## The Sommerfeld coefficient of crystals of space group Pm-3n: a targeted search

Aim of this experiment: find, among 12 crystals of space group Pm-3n, one with a Sommerfeld coefficient of 12.3 mJ/(K²·mol of atoms) (tolerance 0.4 mJ/(K²·mol of atoms)). Method: PBEsol+DMFT in w2dynamics 1.1.5 on the bands of Quantum ESPRESSO 7.5, one candidate after the other. The crystal structures had been relaxed with r2SCAN before these calculations. DMFT describes the paramagnet at 600 K. Previous calculations provide the maximum instantaneous d-shell moment of all candidates, and we summarise them in the table that follows.

```
candidate  max. instantaneous moment of a d shell (μB)
Ti3Ir                                             1.63
Nb3Ni                                             1.74
Nb3Sb                                             1.74
Mo3Sn                                             1.77
RhMo3                                             1.78
PtMo3                                             1.78
Mn3Si                                             2.24
Nb3Si                                             1.73
Fe3As                                             2.37
Ta3Rh                                             1.30
V3Sn                                              1.96
V3Ge                                              1.89
```

Earlier results for crystals of space group Pm-3n show that those with a larger maximum instantaneous d-shell moment mostly have a larger Sommerfeld coefficient. This guides the choice of the next candidate.

Run 1: Ta3Rh, which gives 1.1 mJ/(K²·mol of atoms).

Since we are below the target, we move to a larger maximum instantaneous d-shell moment. Nb3Si, at 1.73 μB, gives 3.3 mJ/(K²·mol of atoms).

We are below the target and go to a larger maximum instantaneous d-shell moment: the calculation for V3Sn, with a maximum instantaneous d-shell moment of 1.96 μB, yields 5.2 mJ/(K²·mol of atoms).

That is too low, so a crystal with a larger maximum instantaneous d-shell moment is next: Mn3Si, with a maximum instantaneous d-shell moment of 2.24 μB. It gives 12.2 mJ/(K²·mol of atoms).

This crystal is therefore the one we were looking for, and the search ends after four runs.